This section determines the biaxial strain in the (0001) plane that gives K6ZnSe4 (P6_3mc) a strain normal to the plane of −0.60 %, within 0.10 %, from PBE calculations in VASP. The available settings are limited to -1.5, -0.75, +0.75 and +1.5 %.

The first run, at +1.5 %, gives −1.32 %. So far the result is too low. From physics, a crystal that is stretched in a plane usually gets thinner across it. This points to −0.75 %, and the run gives 0.69 %. The last two runs define a straight line that meets the target at about +0.69 %. We therefore calculate at +0.75 %, the nearest option, which gives −0.66 %. This lies within the tolerance of the target, and the search ends here.